### Adjusting the share of Ge replaced by C to reach a target lattice parameter c in Si5Ge3Sn2 (Cm)

In this example, the share of Ge replaced by C is sought at which the lattice parameter c of Si5Ge3Sn2 (Cm) reaches 9.072 Å, within 0.060 Å. The question is answered by calculations with PBEsol in VASP. Runs are restricted to a fixed set of settings, namely 0, 33.3, 66.7 and 100 %.

At 0 %, the first run gives 9.886 Å. The first run was made at an end of the range, and the value obtained was too high. Only the settings on one side therefore remain, so 33.3 % is tried next. It gives 9.477 Å. The next setting is found with a straight line through the last two runs, which meets the target at about 66 %. At 66.7 %, the nearest setting available, a value of 9.074 Å is obtained. The result is close enough to the target, 9.072 Å, and no further runs are needed. In total, three runs were made.